Share of Na replaced by Li required for a target mean nearest-neighbour distance in Na6CdBr8 (Fm-3m)

This entry documents a search for the share of Na replaced by Li at which Na6CdBr8 (Fm-3m) attains a mean nearest-neighbour distance of 2.85 Å (tolerance 0.01 Å), using PBEsol in SIESTA. The search is restricted to the computed settings, namely 0, 33.3, 50, 83.3 and 100 %.

At 83.3 %, the initial calculation yields 2.75 Å.

This is below the target. Since one run does not show which direction to take, a second run is made at 33.3 %, giving 2.85 Å.

The result is close enough to 2.85 Å, so no further runs are needed. The search took two runs.